The search covers 12 point defects in crystals that contain selenium, and ends when a candidate with a change in volume per atom of 0.321 %, within 0.050 %, is found. Each MACE-MPA-0+D3(BJ) calculation is done in MACE.

For reference, the table below lists the distance to the site's neighbours of every candidate from previous calculations.

| candidate | crystal structure | defect | mean distance to neighbours (Å) |
|---|---|---|---|
| Mo4Se5S3 | P3m1 | Nb-doped, cell of 36 atoms | 2.52 |
| ZnCd7Se8 | P3m1 | Al-doped, cell of 48 atoms | 2.43 |
| ZrHfSe3S3 | Pm | O-doped, cell of 32 atoms | 2.54 |
| GaInSeS | P-6m2 | P-doped, cell of 32 atoms | 2.34 |
| HfPt3Te4Se4 | P3m1 | I-doped, cell of 36 atoms | 2.69 |
| Zn5HgSe3S3 | P3m1 | 20% Al | 2.45 |
| In5AgSe4S4 | P-42m | Zr-doped, cell of 28 atoms | 2.50 |
| Ga4Te3Se | P-3m1 | Sb-doped, cell of 48 atoms | 2.61 |
| W2Te2SeS | P3m1 | 12.5% Sb | 2.75 |
| ZrHf3Se3S5 | Pm | I-doped, cell of 24 atoms | 2.95 |
| Ga2SeS | R3m | I-doped, cell of 28 atoms | 2.74 |
| Hf2TiSe3S3 | P3m1 | 16.7% As | 2.59 |

Earlier results for point defects in crystals that contain selenium show that those with a larger distance to the site's neighbours mostly have a larger change in volume per atom, which guides the choice of candidate. The first candidate is O-doped ZrHfSe3S3, with a change in volume per atom of 0.809 %. The value is above the target. The next candidate has a smaller distance to the site's neighbours: Zn5HgSe3S3 with 20% Al, at 2.45 Å, which gives −0.211 %. On a linear estimate, the target corresponds to a distance to the site's neighbours near 2.50 Å. Among the remaining crystals Zr-doped In5AgSe4S4 is closest, at 2.50 Å, and its result is 0.235 %. A straight line through the last two results puts the target at a distance to the site's neighbours of about 2.51 Å. Of the candidates left, Nb-doped Mo4Se5S3 comes nearest (2.52 Å), and it gives 0.311 %. The search is complete after four runs, as this is the crystal sought.